Searching crystals that contain zinc for a chosen band gap

Which of 12 crystals that contain zinc has a band gap of 2.82 eV, within 0.10 eV? The band gap is calculated with TPSS in VASP, one candidate at a time. The structures were relaxed with a different method, PBE, before these calculations.

The candidates and their known mean atomic masses are as follows.

```
candidate           mean atomic mass (u)
Mg5Zn2O7 (C2/m)                    26.02
Zn3Cu5Au4 (P321)                  108.48
Zn2Cd3TeSe4 (Cm)                   91.15
Zn2TeSe (P3m1)                     84.33
HfTa2ZnO8 (P2)                     61.15
ZnS (P6_3mc)                       48.72
Mg2ZnO3 (C2/m)                     27.00
MgZn2Cd2Se5 (C2/m)                 77.47
HfZn2SnO6 (R3)                     52.40
Sc2ZnO4 (R3m)                      31.33
Zn2SeS (P-4m2)                     60.45
ZnO (rock salt)                    40.69
```

In crystals that contain zinc, as earlier results show, the band gap mostly falls as the mean atomic mass rises: a higher mean atomic mass goes with a smaller band gap. This guides the search.

MgZn2Cd2Se5 is calculated first. The result is 0.00 eV. Since the value is too low, Mg5Zn2O7 is chosen next for its lower mean atomic mass, 26.02 u. It gives 2.81 eV. This crystal is the one that was looked for, and the search ends after two runs.